**Which biaxial strain in the (010) plane gives TiTaSi2 (Immm) the right volume per atom**

The question here is at which biaxial strain in the (010) plane the volume per atom of TiTaSi2 (Immm) reaches 15.442 Å³, within 0.020 Å³. We'll answer it with PBE calculations in VASP. Keep in mind that the choices are 0, +1, +2 and +3 %. We can't do a run at any other setting.

Starting at 0 %, we get 15.285 Å³. We know that stretching a crystal usually gives it more volume. With the current value too low, the sensible next step is +1 %, and that gives 15.456 Å³. This result meets the target within the tolerance, and with two runs made, we're finished. Between the runs, exactly 15.442 Å³ would fall at approximately +0.92 %, by interpolation.